At which biaxial strain in the (001) plane does the minimum optical phonon frequency of GeO2 (rutile) reach 157.1 cm⁻¹, within 0.5 cm⁻¹? Calculations with PBE in VASP are used to find out. For this, the options are 0, +0.75, +1.5 and +2.25 %, with nothing outside that list.

At 0 %, the first result is 151.1 cm⁻¹. Run one used an extreme setting, and its value was too low. That leaves settings on one side only, and +1.5 % comes next, giving 156.8 cm⁻¹. Close enough to 157.1 cm⁻¹, so no further runs are needed.